Finding the biaxial strain in the (001) plane that gives YSc2GaN4 (P4/mmm) the mean nearest-neighbour distance I want

The question is at which biaxial strain in the (001) plane the mean nearest-neighbour distance of YSc2GaN4 (P4/mmm) reaches 2.1128 Å, within 0.0007 Å, and PET-MAD-S 1.6 calculations in UPET 0.3.1 are used to find it. Only -1.5, -0.75, 0, +0.75 and +1.5 % are available as settings for the runs.

The first run, at 0 %, gives 2.1160 Å. The result lies above the target, and a second run at −1.5 % is needed to see which way the value moves. It comes out at 2.1239 Å. A linear estimate from the last two results points to roughly +0.61 %. Running at +0.75 %, the nearest setting to that, gives 2.1126 Å. The run at +0.75 % gives 2.1126 Å, which satisfies the target, and the search ends after three runs.

To keep track of everything, I have put all the runs in one table, in the order they were done.

```
strain (%)  mean nearest-neighbour distance (Å)
0                                        2.1160
−1.5                                     2.1239
0.75                                     2.1126
```